**Target maximum zone-centre phonon frequency without LO shift: a search across crystals that contain caesium**

Which of 10 crystals that contain caesium has a maximum zone-centre phonon frequency without LO shift of 291.10 cm⁻¹, within 7.00 cm⁻¹? To answer this, I calculated the maximum zone-centre phonon frequency without LO shift of one candidate after another with r2SCAN in VASP. The table below gives the volume per atom of every candidate, taken from earlier calculations.

```
candidate	structure	volume per atom (Å³)
CsAuSe	Cmcm	36.9
CsMg4As2P	P4/mmm	26.3
Cs2PdCl4	P4/mmm	37.5
Cs2PdBr6	Fm-3m	34.7
CsI	CsCl type	49.1
CsKCdSe2	P-4m2	35.6
Cs2SnI6	Fm-3m	46.1
Cs2PdCl6	Fm-3m	30.4
CsICl2	R-3m	36.1
Cs2PdAs2	Cmcm	34.5
```

To choose among the candidates, I relied on earlier results for crystals that contain caesium: in these, the maximum zone-centre phonon frequency without LO shift is mostly lower where the volume per atom is larger.

1. The first candidate is Cs2PdBr6, whose maximum zone-centre phonon frequency without LO shift comes out as 248.57 cm⁻¹.
2. Since the result falls short of the target, the next candidate has a smaller volume per atom. I took Cs2PdCl6 (30.4 Å³) and obtained 329.25 cm⁻¹.
3. A straight line through the last two results puts the target at a volume per atom of about 32.4 Å³. Of the remaining candidates, Cs2PdAs2 comes nearest (34.5 Å³), and it gives 288.99 cm⁻¹.

With this result, the crystal meets the target value 291.10 cm⁻¹, and no further candidates were needed.